Dependence of the change in volume per atom of MgZnIN (R3m) on pressure, with a search for a set value

Calculations with r2SCAN+SOC in the unnamed plane-wave code serve to establish the pressure at which MgZnIN (R3m) attains a change in volume per atom of -9.231 %, within 0.500 %. The available runs are restricted to the settings 4, 8, 12 and 16 GPa.

A first calculation at 12 GPa gives -11.989 %. The value is too low, but one run alone does not indicate the direction of change, so a second run follows at 4 GPa, giving -5.128 %. A straight line through the last two runs reaches the target at about 8.8 GPa. The nearest available setting is 8 GPa, which gives -8.914 %. This lies within the tolerance, and the search is complete after three runs.